The aim was to find, among 11 films with (010) faces that contain sulfur, a crystal whose electron affinity equals 4.50 eV to within 0.06 eV. Each candidate was calculated in turn using r2SCAN in GPAW.

The band gap of each candidate, as obtained in earlier calculations, appears in the table below.

```
candidate       crystal structure    film  band gap (eV)
Pb5Se2S3(010)                Immm  12.2 Å          1.528
Ag2S(010)                    Cmcm   3.5 Å          2.702
Cd3Se2S(010)               Cmc2_1   7.4 Å          1.800
Zn3SeS2(010)                 Imm2  17.3 Å          2.454
Cd5HgS6(010)                   Cm  12.6 Å          1.626
KCSN(010)                    Pbcm  13.1 Å          4.625
CuAsS(010)                   Pnma   5.6 Å          1.111
Pb4Te2SeS(010)               C2/m   4.4 Å          1.676
CuAgS(010)                   Pnma   7.9 Å          1.803
Cu2GeS3(010)                   Cc  16.7 Å          0.684
MgCd2S3(010)                 Imm2   6.1 Å          2.630
```

In previous work on films with (010) faces that contain sulfur, crystals with a larger band gap were found for the most part to have a smaller electron affinity. This observation informed the order in which candidates were examined. Pb4Te2SeS(010) was calculated first, with an electron affinity of 3.27 eV. Since the value was too low, CuAsS(010) was calculated next, its band gap of 1.111 eV being smaller. The result was 3.90 eV. The result lies below the target. The next candidate, Cu2GeS3(010), has a smaller band gap (0.684 eV) and gave 4.49 eV. This crystal thus satisfies the target of 4.50 eV and concludes the search.